At which strain along [0001] under uniaxial stress does the density of Ag3BO3 (R32) reach 7.12 g/cm³, within 0.01 g/cm³? Calculations with PBEsol in VASP answer this. Calculations can be run only at the settings -2.4, -1.2, 0, +1.2 and +2.4 %, so the answer has to be taken from among these values.

The result of the first run, at 0 %, is 7.07 g/cm³. It is known that stretching a crystal usually lowers its density. As the value obtained so far is too low, the search moves to -2.4 %, and the result there is 7.16 g/cm³. Following a straight line through the last two runs, the target lies near -1.3 %. The next run uses -1.2 %, the nearest setting, and gives 7.12 g/cm³. The result lies within the tolerance, and the search stops here.